At which share of Ta replaced by Nb does the band gap of NaTaO3 (cubic perovskite) reach 3.4 eV, within 0.1 eV? Calculations with HSE06@PBE in GPAW answer this. The structures were relaxed beforehand with PBE. The available settings are 0, 33.3, 66.7 and 100 %. Runs at other settings are not possible.

The first run, at 66.7 %, gives 3.7 eV.

The result lies above the target, and a single run gives no direction. The run at 100 % gives 3.5 eV. This meets the target 3.4 eV within the tolerance. The search ends here, after two runs.